The volume per atom of Mn3Ni3Sn2 (Amm2) depends on the biaxial strain in the (001) plane. The aim is a value of 14.014 Å³, within 0.030 Å³. The runs use SevenNet-l3i5 in SevenNet 0.13.0. Calculations are available only at -2.4, -1.2, 0, +1.2 and +2.4 %.

The search starts at -1.2 %. The result is 13.567 Å³. A result that is too low calls for a change of setting. The change is chosen because stretching a crystal usually gives it more volume. +1.2 % is taken next. It yields 13.861 Å³. The last two runs define a straight line. It meets the target at about +2.4 %. The next run is at +2.4 %, the nearest available setting, and gives 14.025 Å³. This is within the tolerance. The search ends here.